# A target surface energy among films with (11-20) faces

Calculations with PBE in VASP are made one candidate at a time, to find which of 10 films with (11-20) faces has a surface energy of 1.815 J/m², within 0.060 J/m².

For every candidate, the mean nearest-neighbour distance is known from previous calculations:

| candidate | crystal structure | film | mean nearest-neighbour distance (Å) |
|---|---|---|---|
| KGdSeO(11-20) | R3m | 5.8 Å | 2.47 |
| HfSiC2(11-20) | R3m | 8.3 Å | 1.94 |
| MgZn4S5(11-20) | R3m | 7.8 Å | 2.31 |
| ZrHfSe4(11-20) | R-3m | 10.0 Å | 2.63 |
| ZrTe(11-20) | WC type | 3.8 Å | 2.96 |
| ZnAlInS4(11-20) | R3m | 4.0 Å | 2.35 |
| TiWN(11-20) | P3m1 | 6.0 Å | 2.02 |
| NaCuAs(11-20) | P6_3/mmc | 6.1 Å | 2.54 |
| Sb(11-20) | R-3m | 13.1 Å | 2.88 |
| TaSiC2(11-20) | P3m1 | 9.7 Å | 1.92 |

A useful pattern holds for films with (11-20) faces in earlier results: a larger mean nearest-neighbour distance mostly comes with a lower surface energy.

A calculation for KGdSeO(11-20) opens the search and yields 0.364 J/m². Since the value is below the target, TaSiC2(11-20) follows, its mean nearest-neighbour distance of 1.92 Å being smaller. It returns 1.817 J/m². This is the crystal the search was looking for, found after two runs.